Search over biaxial strain in its plane for HgSiSeC (single layer). Goal: minimum optical phonon frequency 61.39 cm⁻¹ ± 1.00 cm⁻¹. Each run uses PET-OMAD-S in UPET. The available settings are limited to 0, +1.5, +3 and +6 %.

The search begins at 0 %, with a result of 67.88 cm⁻¹. Run one sat at the edge of the available settings and came out too high. With one side left to search, +1.5 % is next. Result: 63.49 cm⁻¹. Not far enough yet. Continuing in the same direction to +3 %: 57.95 cm⁻¹. The search stops with no accepted setting. The results for +1.5 % and +3 %, which are neighbouring settings, enclose the target of 61.39 cm⁻¹, but both miss the tolerance. +1.5 % gives the nearest value, 63.49 cm⁻¹. A linear estimate places the target near +2.1 %.

All runs described above are listed below in the order performed.

| strain (%) | min. optical phonon at Γ (cm⁻¹) |
|---|---|
| 0 | 67.88 |
| 1.5 | 63.49 |
| 3 | 57.95 |